Using BLYP in SIESTA, we searched for the biaxial strain in the (010) plane giving a strain normal to the plane of -1.262 % for SrNb2C2 (P2/m), to within 0.100 %. The available runs covered -2, -1, +1 and +2 % and no other settings.

We started at +1 %, which gave -0.599 %.

The value was too high. Since a crystal that is stretched in a plane usually gets thinner across it, the next run used +2 %, which gave -1.218 %. It was within the tolerance, so the search stopped there.